# Volume per atom across crystals that contain indium and choice of a crystal with the wanted value

Here the question is which of 10 crystals that contain indium reaches a volume per atom of 12.82 Å³ within 0.70 Å³, answered by calculating one candidate at a time with PBE+U in VASP. Each candidate's mean atomic mass, known before the search, is shown below.

```
candidate,structure,mean atomic mass (u)
NaMn2InSe4,I-42m,70.4
Eu4InCo,F-43m,130.3
Eu2InSi2,P4/mbm,95.0
SrEu2In4Sn,Cmcm,121.2
BaV4In2O12,I-4,40.1
Na2InCoF7,Ima2,32.1
EuIn9Ir2,P6/mmm,130.8
InTlFeO3,Pnma,70.5
Ba2MnIn2O6,I4/mmm,59.6
LiMn4InO10,Pm,31.3
```

In earlier results for crystals that contain indium, a higher mean atomic mass usually came with a larger volume per atom. Candidates were selected with this in mind.

First in line is Eu4InCo, yielding 32.22 Å³.

As the value is above the target, LiMn4InO10 is chosen next for its lower mean atomic mass of 31.3 u, and it gives 12.48 Å³.

The search thus ends with this crystal, which meets the target within the tolerance.